**Steering the Debye temperature of WO3 (ReO3 type) with the share of O replaced by S**

The goal is to find the share of O replaced by S at which the Debye temperature of WO3 (ReO3 type) comes to 591 K, give or take 10 K. The tool for this is PBEsol, run in VASP 6.6.1. The calculations could be run only at 0, 33.3, 66.7, 83.3 and 100 %.

At 100 %, the first calculation yields 348 K.

The first result, from an end of the range, was too low. All remaining settings lie on one side of it. The next choice is 83.3 %. That run returns 351 K.

The last step went the right way, but not far enough. The next run goes further, to 66.7 %, and gives 416 K.

Drawing a straight line through the last two results points to about 22 %. The closest setting we can use is 33.3 %. It gives 505 K.

Following a straight line through the last two points leads to about 1 %. The nearest setting on offer is 0 %, and it yields 597 K.

The value falls within the tolerance. With five runs, the search is complete.